The question here is at which strain along [010] under uniaxial stress the density of Hf4SiGeSn2O16 (Pmmm) reaches 7.700 g/cm³, within 0.005 g/cm³. Calculations with PBE in GPAW are used to answer it. Calculations are available only at the following settings: -1, -0.5, 0, +0.5 and +1 %.

The first run, at +0.5 %, gives 7.650 g/cm³.

The value so far is too low. Since stretching a crystal usually lowers its density, the next setting to try is -0.5 %, which gives 7.700 g/cm³.

This is close enough to 7.700 g/cm³ to end the search, which took two runs in total.